The task is to pick out, from 11 crystals that contain hafnium, one that has a formation energy of -0.3745 eV/atom within 0.0400 eV/atom. We calculate the formation energy for a single candidate at a time with PET-OMat-S, run in UPET 0.3.1.

The mean nearest-neighbour distance of each candidate is already known from earlier calculations, and the table below lists it.

```
candidate,mean nearest-neighbour distance (Å)
HfVCN (P4/mmm),2.154
Hf2Ti2NbN5 (R3m),2.189
HfRuSi (P-62m),2.570
Hf4CdPt (C2/m),2.942
Hf2Ti2MoN5 (I4mm),2.154
ZrHfN2 (P4/nmm),2.248
HfNiSn (half-Heusler),2.643
Li2HfNiS4 (P2/m),2.402
ZrHfSnSe6 (P3m1),2.753
HfTaNbC3 (I4mm),2.245
Hf3Ti2CN4 (R3m),2.213
```

For crystals that contain hafnium, earlier results suggest that a larger mean nearest-neighbour distance usually goes together with a higher formation energy. This gives us a useful hint about which candidate to try next. For Li2HfNiS4, the first candidate, the result is -1.1428 eV/atom. This is too low, so we next try a crystal with a larger mean nearest-neighbour distance: Hf4CdPt, whose mean nearest-neighbour distance is 2.942 Å. It gives -0.3821 eV/atom. This crystal therefore meets the target of -0.3745 eV/atom within the tolerance, and the search stops after two runs.